# Which of the crystals of two elements has the wanted longitudinal speed of sound

The task: among 11 crystals of two elements, find one with a longitudinal speed of sound of 9.064 km/s, within 0.200 km/s. Each candidate is calculated in turn with PET-MAD-S 1.6 in UPET. Below is the mean nearest-neighbour distance of each candidate, taken from earlier calculations.

```
candidate     structure  mean nearest-neighbour distance (Å)
MoO3          ReO3 type                                 1.90
SiSn              P-3m1                                 2.55
LiLu          CsCl type                                 3.08
SiGe               Pmma                                 2.38
NaSn3        Cu3Au type                                 3.33
Ti3Cu             Pm-3n                                 2.56
Al2Pd      antifluorite                                 2.56
V3W5              Im-3m                                 2.69
Ta2Br              C2/m                                 2.69
Si3Ge              C2/m                                 2.37
TlCl          CsCl type                                 3.32
```

A rule from earlier results applies to crystals of two elements. Those with a larger mean nearest-neighbour distance mostly have a lower longitudinal speed of sound. So the mean nearest-neighbour distance guides the choice.

The first candidate is Ta2Br. Its longitudinal speed of sound comes out at 4.083 km/s.

Below target, so the search turns to a smaller mean nearest-neighbour distance. MoO3 has 1.90 Å and gives 9.019 km/s.

That is close enough to 9.064 km/s. The search ends after two runs.